### Setting the minimum direct gap of ZrSnO4 (P-3m1) by biaxial strain in the (0001) plane

Target: a minimum direct gap of 3.035 eV ± 0.030 eV for ZrSnO4 (P-3m1). Setting varied: biaxial strain in the (0001) plane. Method: SCAN in GPAW 26.7.0. The structures had been relaxed with PBE+D3(BJ) before these calculations. Runs are available only at -1.5, -0.75, 0, +0.75 and +1.5 %.

A first calculation at 0 % yields 2.750 eV. Below target. A second point at +1.5 % is needed to see the direction and gives 2.445 eV.

The last two results, joined by a straight line, point to about −1.40 %. We run the nearest available setting, −1.5 %, and obtain 3.046 eV. The search is complete after three runs, since this value is within the tolerance.

For reference, the runs are listed below in the order performed.

```
strain (%)  minimum direct gap (eV)
0                             2.750
1.5                           2.445
−1.5                          3.046
```